This section determines the strain along [100] under uniaxial stress for which the mean nearest-neighbour distance of Si2N2O (Cmc2_1) is 1.6835 Å within 0.0006 Å. All runs use PBE in VASP. Runs are available at -2, -1, 0, +1 and +2 % and at no intermediate or further settings.

A first run at 0 % results in 1.6769 Å. It is known that stretching a crystal usually moves its atoms apart. With the current value too low, this points to +1 % as the next setting. The run gave 1.6803 Å. From the last two runs, a linear estimate gives roughly +1.9 %. The next run is therefore at +2 %, the nearest possible setting, and gives 1.6838 Å. This is within the tolerance, so the search ends after three runs.